## Setting the in-plane stress of Na2CaOF2 (P4/mmm) through the biaxial strain in the (001) plane

At what biaxial strain in the (001) plane does the in-plane stress of Na2CaOF2 (P4/mmm) come to -1.09 GPa, within 0.10 GPa? The runs below, done with PET-OMat-S+D3(BJ) in UPET, answer this. I should say that runs are possible at -1, -0.5, +0.5 and +1 % and at nothing in between.

The first setting tried was +0.5 %, and it gave 0.50 GPa. The value so far is too high. Since more stretching needs more tensile stress, the next setting belongs on the side that corrects this, so I tried -1 %, which gives -1.10 GPa. That meets the target within the tolerance, so there was no need to go further. In all, the search used two runs. Between the runs, an interpolation puts exactly -1.09 GPa at about -0.991 %.